# Selecting among crystals that contain tantalum by formation energy

For 9 crystals that contain tantalum, the formation energy is calculated with MACE-MPA-0 in MACE 0.3.16, candidate by candidate, until one reaches -0.73 eV/atom within 0.08 eV/atom.

Earlier calculations provide the mean nearest-neighbour distance for the candidates as follows.

\begin{tabular}{lr}
\hline
candidate & mean nearest-neighbour distance (Å) \\
\hline
Ta4VCr2N7 (C2/m) & 2.087 \\
Ti3Ta2CuRh4 (P4mm) & 2.709 \\
ScTaPb2O6 (Amm2) & 2.064 \\
Ta3C2 (R-3m) & 2.184 \\
K2TaBiO6 (Fm-3m) & 2.205 \\
TaNb2C3 (I4/mmm) & 2.235 \\
TiTaAl2 (Cmmm) & 2.796 \\
Ta2O5 (C2/c) & 1.909 \\
Ta4InTe4Se4 (F-43m) & 2.626 \\
\hline
\end{tabular}

Among crystals that contain tantalum, a larger mean nearest-neighbour distance mostly goes with a higher formation energy, according to earlier results. This guides the choice of candidates.

The search starts with Ta4InTe4Se4, which gives -0.57 eV/atom. The result lies above the target. Next is TaNb2C3, whose mean nearest-neighbour distance of 2.235 Å is smaller, and the calculation gives -0.58 eV/atom. Since the value is above the target, a crystal with a smaller mean nearest-neighbour distance is chosen next. This is Ta3C2, at 2.184 Å, and it gives -0.68 eV/atom. This crystal is the one that was looked for, and the search ends after three runs.